### Band gap of Sc4S3O3 (R32) as a function of share of S replaced by Se

Calculations with LDA in VASP are used to find the share of S replaced by Se at which Sc4S3O3 (R32) has a band gap of 0.82 eV, within 0.05 eV. All structures had previously been relaxed using PBE. Calculations can be carried out at 0, 33.3, 66.7 and 100 % and at no other settings.

At 33.3 %, a value of 0.93 eV is obtained in the first run. This is too high, and one run does not show which way to go, so a second run is made at 100 %. It gives 0.46 eV. Since the target falls between the values at 33.3 % and 100 %, the next run is made at 66.7 %, between them. It gives 0.68 eV. 0.82 eV is bracketed by the results for 33.3 % and 66.7 %, two neighbouring settings, but neither result is within the tolerance, so no setting is found. The nearest result, 0.93 eV, was obtained for 33.3 %. Interpolation along a straight line between the two gives about 48 %.

All runs are reported below in the sequence in which they were performed.

```
share replaced (%)  band gap (eV)
33.3                         0.93
100                          0.46
66.7                         0.68
```